## Search over biaxial strain in the (110) plane for a target density in AlSb (zinc blende)

We run VASP with PBE at several values of the biaxial strain in the (110) plane until the density of AlSb (zinc blende) lies within 0.020 g/cm³ of 4.244 g/cm³. We restrict the calculations to the settings -3, -1.5, 0, +1.5 and +3 %, since the setup admits no others.

Starting at −1.5 %, we find 4.167 g/cm³. The current value is too low. Since stretching a crystal usually lowers its density, the search moves to −3 %, which gives 4.250 g/cm³. This lies within the tolerance, and the search ends after two runs. The runs bracket 4.244 g/cm³, and interpolation places it at approximately −2.89 %.